At which share of Hf replaced by Ge does the formation energy of Hf3N4 (I-43d) reach -1.564 eV/atom, within 0.080 eV/atom? I answer this with MS-PBEl calculations in VASP 6.6.1. You can choose among 0, 33.3, 66.7, 83.3 and 100 %, since these are the settings at which runs can be done.

The first calculation is at 100 %. It gives 0.054 eV/atom. Too high on the first run, at a setting that cannot be pushed further: so the remaining candidates all lie on one side. The next run uses 83.3 % and gives -0.139 eV/atom. Still not far enough, although the direction is right. The run at 33.3 % gives -0.967 eV/atom. The last step went the right way but not far enough, so I go further, to 0 %. This gives -1.523 eV/atom. That is close enough to -1.564 eV/atom, and the search ends.

I summarize the runs described so far in this table, keeping the order in which they were done.

```
share replaced (%)  formation energy (eV/atom)
100                                      0.054
83.3                                    -0.139
33.3                                    -0.967
0                                       -1.523
```